The task is to find which of 12 crystals of four elements has a formation energy of −1.4638 eV/atom, within 0.0900 eV/atom. For this, the formation energy of one candidate after another is calculated with PBE, using CP2K 2026.2. The mean atomic mass of each candidate is already known and is listed in the following table.

| candidate | structure | mean atomic mass (u) |
|---|---|---|
| Cs2RbLaCl6 | Fm-3m | 70.29 |
| Zr2HfTiO8 | Immm | 44.73 |
| HfSnPb2O6 | Amm2 | 80.76 |
| HfW5CN5 | P3m1 | 98.31 |
| ScAl2BiO6 | P-3m1 | 40.39 |
| ScZn3InO6 | R3m | 41.08 |
| Zr4Hf2C3N3 | C2/m | 66.66 |
| WGe2SnO8 | P2/m | 47.98 |
| Ca3VBiO7 | I4mm | 41.01 |
| W3Mo3B2P2 | Amm2 | 92.29 |
| MgSn2PbO6 | P4/mmm | 56.49 |
| TaNiSiGe | Pm | 85.09 |

In earlier results for crystals of four elements, crystals with a higher mean atomic mass mostly showed a higher formation energy. Candidates are therefore picked with this trend in mind.

A value of −0.2363 eV/atom is obtained for TaNiSiGe, the first candidate. This result is too high, so a crystal with a lower mean atomic mass is chosen next: MgSn2PbO6, whose mean atomic mass is 56.49 u. It gives −1.2597 eV/atom. If a straight line is drawn through the last two results, the target is expected at a mean atomic mass of about 50.79 u. The closest candidate left is WGe2SnO8 (47.98 u), for which −1.5209 eV/atom is obtained. With this crystal the target is reached, so no further candidates need to be calculated.